## Setting pressure for a target density in CaSnO3 (R3m)

This entry seeks the pressure at which CaSnO3 (R3m) has a density of 5.59 g/cm³. A deviation of 0.02 g/cm³ is accepted. The runs use LDA in VASP. The permitted settings are 0, 4, 8 and 16 GPa. Runs at other settings are not possible.

The search starts at 0 GPa. The value there is 5.31 g/cm³. The value so far is too low. It is known that pressure raises the density. The next setting is chosen on the side this points to. That setting is 4 GPa. It gives 5.45 g/cm³.

A straight line through the two latest points reaches the target at roughly 8.0 GPa. The setting 8 GPa comes closest. The run there gives 5.58 g/cm³. This is close enough to the target. No further runs are needed.

The runs are summarized below. The rows follow the sequence of calculations.

| pressure (GPa) | density (g/cm³) |
|---|---|
| 0 | 5.31 |
| 4 | 5.45 |
| 8 | 5.58 |